This section determines the biaxial strain in the (001) plane at which ScGa3O6 (Cm) attains a minimum direct gap of 2.653 eV, within 0.008 eV, using PBEsol calculations carried out in VASP. Calculations are available at 0, +0.8, +1.6 and +2.4 % and at no other settings.

The first run, at 0 %, gives 2.825 eV. Too high a value from the first run, made at the end of the available range, leaves only one direction open. The next run therefore uses +1.6 % and gives 2.718 eV.

A linear estimate from the last two results puts the target near +2.57 %. The closest setting that can be used is +2.4 %, where the result is 2.658 eV. This lies within the tolerance of the target, and the search ends after three runs.